This example asks at which thickness of a film with (001) faces the mean nearest-neighbour distance of HfP (rock salt) equals 2.523 Å, to within 0.001 Å. We answer it by calculations in UPET with PET-OMAD-S. Calculations are available only at the following settings: 7.9, 10.5, 13.1 and 15.7 Å.

The first run, at 7.9 Å, gives 2.514 Å.

Since the first run already sat at one end of the range of settings and its value was too low, the remaining candidates all lie on one side of it. Of these, 10.5 Å comes next, and it gives 2.523 Å.

This is within the tolerance of the target, so the search ends here.